## A search among films with (010) faces for a given ionisation energy

The question here is which of 14 films with (010) faces has an ionisation energy of 4.695 eV, within 0.080 eV, where the ionisation energy is calculated with r2SCAN in VASP one candidate at a time. The crystal structures used here had been relaxed beforehand with PBE.

The table below collects the band gap for every candidate, taken from earlier calculations.

| candidate | crystal structure | film | band gap (eV) |
|---|---|---|---|
| HfTiO4(010) | P2_1/c | 9.5 Å | 3.3 |
| BiSI(010) | Pnma | 8.3 Å | 2.4 |
| TaNO(010) | P2_1/c | 10.1 Å | 0.9 |
| CuSbSe2(010) | Pnma | 6.1 Å | 0.9 |
| MgBe3O4(010) | Cm | 7.1 Å | 4.6 |
| GaCuSeS(010) | Cc | 3.9 Å | 2.3 |
| NaNO2(010) | Imm2 | 5.5 Å | 3.0 |
| Al2Ga2InAs5(010) | Cm | 8.2 Å | 1.5 |
| Al3AsP2(010) | Imm2 | 17.8 Å | 1.3 |
| LaBO3(010) | P2_1/m | 10.3 Å | 4.3 |
| AlH3(010) | Pnnm | 3.7 Å | 3.9 |
| SnPbTeS(010) | Cm | 8.8 Å | 1.2 |
| Pb2O3(010) | P2_1/c | 8.6 Å | 1.2 |
| TaNbO5(010) | Cm | 5.8 Å | 2.8 |

Since earlier results for films with (010) faces show that those with a larger band gap mostly have a higher ionisation energy, we let the band gap guide which candidate comes next.

The search begins with TaNO(010), at 3.261 eV.

Because the result is too low, we choose TaNbO5(010) next, whose band gap of 2.8 eV is larger. Its value is 6.535 eV.

Fitting a straight line through the two most recent results gives a band gap of about 1.7 eV, and the nearest remaining candidate, Al2Ga2InAs5(010) at 1.5 eV, yields 5.392 eV.

That is too high, so a crystal with a smaller band gap is next: SnPbTeS(010), whose band gap is 1.2 eV. It gives 4.726 eV.

That matches the target of 4.695 eV closely enough, and this crystal is the one the search was after.